### A crystal with a given bulk modulus among crystals that contain lanthanum

Target: a bulk modulus of 48.3 GPa, within 6.0 GPa. Candidates: 13 crystals that contain lanthanum. Each is calculated with MACE-MPA-0 in MACE 0.3.16, one at a time.

Earlier calculations give the mean nearest-neighbour distance for each candidate. These values are listed below.

| candidate | mean nearest-neighbour distance (Å) |
|---|---|
| La8SeS7O4 (P1) | 2.6041 |
| La4Zn8As3PC4 (I4mm) | 2.3310 |
| La2ScGaO6 (P2_1/c) | 2.1086 |
| LaMgBiSb (P4/nmm) | 3.1548 |
| LaMoGe3 (P6_3/mmc) | 2.7010 |
| La2AlGaO6 (R-3) | 2.0354 |
| BaLaBi (I4/mmm) | 3.5442 |
| NaLaBi (I4/mmm) | 3.3320 |
| La3Al2Ga2Cl (Cm) | 2.8102 |
| LaTaPb2O6 (C2/m) | 2.1563 |
| Ba2LaNbO6 (Fm-3m) | 2.2744 |
| La2ScTiO6 (Fm-3m) | 2.1428 |
| NaLaHf2O6 (Cmmm) | 2.1741 |

Earlier results for crystals that contain lanthanum show that those with a larger mean nearest-neighbour distance mostly have a lower bulk modulus. This guides the choice.

We start with LaTaPb2O6, which gives 104.6 GPa. The value is above the target, so we pick a larger mean nearest-neighbour distance. LaMoGe3 has 2.7010 Å and gives 113.0 GPa. For LaMoGe3, the value moved the wrong way. The mean nearest-neighbour distance is therefore not the only factor. The search goes on. To bring the value down, a crystal with a larger mean nearest-neighbour distance is chosen. This is NaLaBi (3.3320 Å), which gives 24.0 GPa. Linear estimate: a mean nearest-neighbour distance of about 3.1597 Å. Nearest candidate left: LaMgBiSb, with 3.1548 Å. Result: 46.6 GPa. This crystal matches the target. No further candidates are needed.